At which pressure does the volume per atom of InP (zinc blende) come to 19.89 Å³, within 0.30 Å³? The question was answered with r2SCAN calculations carried out in the unnamed plane-wave code. Runs are available at -1, 0, 7 and 30 GPa and at no other settings, which means the setting in question can only be one of these.

The search begins at 0 GPa, where the result is 25.76 Å³.
It is known that pressure lowers the volume per atom. With the current value too high, this pointed the search toward 30 GPa, and the run there gave 20.04 Å³.
Since the value is within the tolerance, the search ends at this run, having used two runs in total.